The volume per atom of ZrSi (Cmcm) is to be brought to 17.341 Å³ (tolerance 0.030 Å³) by varying the share of Zr replaced by Hf. Each run uses PET-OMat-S in UPET 0.3.1. Settings that can be run are limited to 0, 12.5, 62.5, 87.5 and 100 %.

First run at 0 %: 17.712 Å³. The starting setting was the end of the available range, and its value was too high. The search can move in one direction only. Next: 12.5 %, giving 17.640 Å³.

A straight line through the last two runs reaches the target at about 64 %. Nearest available setting 62.5 %: 17.351 Å³. The target was 17.341 Å³, and this result is within tolerance. Done.